**Candidates for a given band gap among crystals of four elements**

Among 10 crystals of four elements, a crystal with a band gap of 3.76 eV, within 0.20 eV, is sought. Candidates are calculated one after the other with r2SCAN in the unnamed plane-wave code. Each candidate is listed below with its mean atomic mass, which was known beforehand.

```
candidate	structure	mean atomic mass (u)
Al2GaIn2N5	R3m	42
Cd3TeSeS	Cm	96
Li2TaSbO6	R-3	41
Si4GeC3O16	C2	20
Zn4CdTeSe4	Imm2	82
TiNbCN	P4mm	42
HfNbVN3	I4mm	61
Zr4Ti4Ag3Hg	I4mm	90
GaIn4AsP4	R3m	73
K2NaAlF6	Fm-3m	24
```

In choosing candidates, use is made of earlier results for crystals of four elements, in which a smaller band gap was mostly found where the mean atomic mass was higher. A first calculation was made for K2NaAlF6, giving 8.19 eV. The last result lies above the target, which points to a crystal with a higher mean atomic mass. HfNbVN3, at 61 u, produces 0.00 eV. The value is too low. The search moves to a lower mean atomic mass. For Li2TaSbO6, with 41 u, the result is 3.78 eV. This crystal is therefore taken to be the one sought, and the search is concluded after three runs.